We look for the strain along [010] under uniaxial stress at which NiPtSi2 (Pmn2_1) has a uniaxial stress of −0.836 GPa, within 0.200 GPa. The runs use PBEsol in VASP 6.6.1. Runs can be carried out at -1, -0.5, +0.5 and +1 % and at no other setting.

At +0.5 %, the first run yields 0.914 GPa. The last result is too high, and more stretching needs more tensile stress. Accordingly, −0.5 % is tried next. It yields −0.887 GPa. The deviation from the target −0.836 GPa is within the tolerance. The search ends here.